For MgSnO2 (P4mm), we look for the pressure that brings the band gap to 1.37 eV, allowing a deviation of 0.01 eV, and we do so by running PBEsol+D3 calculations in SIESTA. The only settings at which we can run the calculation are 0, 2, 4 and 6 GPa.

Our first run is made at 4 GPa and returns 1.28 eV. That lies below the target. With only one run we do not yet know which way to move, so we add a run at 6 GPa, which yields 1.20 eV. A linear estimate from the last two runs places the target near 1.8 GPa. The nearest setting we can use is 2 GPa, and there the calculation gives 1.37 eV. That falls within the tolerance, so no further runs are needed, and the search is complete after three runs.